**Search among crystals of space group Imm2 that contain tin for a target shear modulus**

Target: a shear modulus of 43 GPa, within 2 GPa. Candidates: 11 crystals of space group Imm2 that contain tin. Method: PET-MAD-S 1.6 in UPET 0.3.1, one candidate per run.

Earlier calculations give the formation energy of each candidate:

```
candidate,formation energy (eV/atom)
WSnTe2S2,-0.3819
Ge9Sn,0.0198
SnPb2C3,1.1971
Au2SnSe3,-0.1007
Si5Ge3Sn2,0.0875
Si4SnC,0.3401
CuAuSn2,-0.0543
Au3Sn,0.0215
Si7GeSn2,0.0976
Ge3Sn3N8,0.0697
Ge4Sn,0.0302
```

The search is guided by earlier results for crystals of space group Imm2 that contain tin, in which a higher formation energy mostly came with a higher shear modulus.

1. For Si5Ge3Sn2, the first candidate, the shear modulus is 40 GPa.
2. Too low. A crystal with a higher formation energy is chosen, Si4SnC (0.3401 eV/atom), and gives 58 GPa.
3. The last two results define a straight line that reaches the target at a formation energy of about 0.1296 eV/atom. The next candidate, Si7GeSn2 (0.0976 eV/atom), gives 43 GPa.

With this result inside the tolerance, the crystal is identified and the search is complete after three runs.